This search targets an effective electron mass of 0.48 mₑ, within 0.02 mₑ, among 9 crystals of space group P-3m1. Each candidate is calculated separately with PBE in the unnamed plane-wave code.

Below, each candidate is given with its minimum direct gap from prior calculations.

| candidate | minimum direct gap (eV) |
|---|---|
| BaSr2Sn3O9 | 1.1 |
| ScGaAu2S4 | 0.8 |
| Ba3SrNb2O9 | 3.0 |
| YAl2N3 | 1.5 |
| YScAl2O6 | 4.1 |
| Sr3CaNb2O9 | 3.0 |
| LaScAl2O6 | 3.9 |
| BaSr2Hf3O9 | 3.9 |
| ZrGe3Sn2O9 | 2.3 |

Prior data on crystals of space group P-3m1 link a larger minimum direct gap with a larger effective electron mass in most cases. This relation directs the search.

1. For BaSr2Sn3O9, the first candidate, the effective electron mass comes out as 0.16 mₑ.
2. To raise the result, the search moves to a larger minimum direct gap with Ba3SrNb2O9 (3.0 eV), which gives 0.95 mₑ.
3. The value is too high. Next comes YAl2N3, with a smaller minimum direct gap of 1.5 eV, giving 0.37 mₑ.
4. The value is too low. Next comes ZrGe3Sn2O9, with a larger minimum direct gap of 2.3 eV, giving 0.49 mₑ.

After four runs, this crystal is identified as the one sought.